# Search for a prescribed Young's modulus among crystals of space group P4/mmm

Among 12 crystals of space group P4/mmm, we seek one with a Young's modulus of 161 GPa ± 7 GPa, computing candidates in turn with SevenNet-l3i5 using SevenNet 0.13.0.

Previously calculated mean nearest-neighbour distances of the candidates are given below.

| candidate | mean nearest-neighbour distance (Å) |
|---|---|
| BaSrNb2O6 | 2.22 |
| Cs2HgPBr6 | 2.93 |
| RbLaZr2S6 | 2.70 |
| GaAlN2 | 2.09 |
| Co2NiRu3 | 2.50 |
| CsLiTa2O6 | 2.19 |
| Eu2TeS | 3.13 |
| La6ZnSiC2 | 2.78 |
| Sc2V2CuIr | 2.71 |
| Ba2AlSbO6 | 2.16 |
| Mg2ZrSnO6 | 2.20 |
| HfCrN2 | 2.19 |

Earlier results show that crystals of space group P4/mmm with a larger mean nearest-neighbour distance mostly have a lower Young's modulus. The selection follows this trend.

We start with BaSrNb2O6, whose Young's modulus comes out as 190 GPa. To lower the result, the next candidate has a larger mean nearest-neighbour distance: Co2NiRu3 at 2.50 Å, yielding 160 GPa. This crystal meets the target of 161 GPa, ending the search after two runs.